The question here is at which pressure the band gap of Mg2SiGeN4 (Pc) reaches 3.598 eV, within 0.020 eV. We answer it with PBE calculations in VASP 6.6.1. These calculations start from structures that had already been relaxed with PBEsol. The available settings are 0, 2.5, 5 and 10 GPa, and no others can be run.

At 0 GPa, the first calculation gives 3.473 eV. The first run already used the setting at one end of the range, and the result came out too low. That leaves only the settings on one side, so the next run uses 2.5 GPa, which gives 3.595 eV. With that, the result is inside the tolerance and no further runs are needed.